## Setting the biaxial strain in the (001) plane to obtain a target minimum direct gap for W2MoSe3S3 (Cm)

The task is to find the biaxial strain in the (001) plane at which W2MoSe3S3 (Cm) has a minimum direct gap of 1.48 eV, to within 0.01 eV, using calculations with optB86b-vdW in VASP 6.6.1. The crystal structures used here had been relaxed beforehand with PBE+D3(BJ). The set of possible settings is fixed: runs can be made at -1.5, -0.75, 0, +0.75 and +1.5 %, but not at any other value.

Our first run is at 0 %, and it comes out at 1.41 eV.

That is below the target, but one point is not enough to know in which direction to move. A second run at +1.5 % gives 1.34 eV.

Fitting a straight line through the last two runs, we expect the target at about -1.50 %, so the next run is at -1.5 %, the nearest possible setting. It gives 1.48 eV.

This result is within the tolerance, which completes the search.